We want to find the biaxial strain in the (001) plane at which SnSiO4 (Cmmm) has a volume per atom of 9.890 Å³, allowing a tolerance of 0.010 Å³. The calculations use PBEsol in GPAW. The calculations are restricted to the following settings: -1.5, -1, -0.5 and 0 %.

The first run, at 0 %, gives 9.954 Å³. With the value too high, the choice of the next setting follows from the fact that stretching a crystal usually gives it more volume. Accordingly, -0.5 % is tried next, and it yields 9.889 Å³. This is within the tolerance of the target, so the search ends here. For reference, interpolation between the runs gives about -0.492 % as the setting for exactly 9.890 Å³.